Let us find the biaxial strain in the (001) plane at which Sr2TiRuO6 (P4/mmm) reaches a density of states near the Fermi level of 0.366 states/eV per atom, to within 0.005 states/eV per atom. We try settings one at a time, calculating each with SIESTA at the optB88-vdW level. Keep in mind that results can be obtained for -3, -1.5, 0, +1.5 and +3 % only, so those are the settings we can check.

The first run, at 0 %, gives 0.389 states/eV per atom. Since the result is too high and one point says nothing about the trend, we also try −1.5 %. This gives 0.419 states/eV per atom.

Using a linear estimate through the last two points gives about +1.2 %. The nearest setting is +1.5 %, and there the value is 0.366 states/eV per atom. This is within the tolerance, so the search ends here.